## Candidates from crystals that contain zirconium for a required density of states near the Fermi level

Candidates: 12 crystals that contain zirconium. Wanted: a density of states near the Fermi level of 0.244 states/eV per atom, allowing 0.030 states/eV per atom. Each is calculated in turn with PBEsol in GPAW 26.7.0. The candidates and their mean nearest-neighbour distances, known from earlier runs:

| candidate | structure | mean nearest-neighbour distance (Å) |
|---|---|---|
| ZrTa2N3 | P-3m1 | 2.198 |
| ZrAlCu2 | Heusler | 2.675 |
| Sr3Zr3Co2Ni2 | Cm | 2.577 |
| Zr2CoCu | Pm | 2.627 |
| Ca3ZrAs2C | P-6m2 | 2.610 |
| Zr3Hf2Pb | P-6m2 | 3.105 |
| Zr6NiTe2 | P-62m | 2.788 |
| ZrHfTiN3 | P3m1 | 2.194 |
| Zr3Ga2 | P4/mbm | 2.697 |
| Zr2InCuAu | Cmmm | 2.690 |
| ZrTaSiGe | Pm | 2.588 |
| ZrTiWSi6 | P2 | 2.553 |

Guide for the search: among crystals that contain zirconium, the mean nearest-neighbour distance and the density of states near the Fermi level have mostly risen together in earlier results, a larger mean nearest-neighbour distance going with a higher density of states near the Fermi level.

1. The first crystal calculated is ZrTaSiGe, giving 0.477 states/eV per atom.
2. Too high, so next a crystal with a smaller mean nearest-neighbour distance: ZrTiWSi6 (mean nearest-neighbour distance 2.553 Å), which gives 0.255 states/eV per atom.

This is the crystal sought (target 0.244 states/eV per atom). Search stopped after two runs.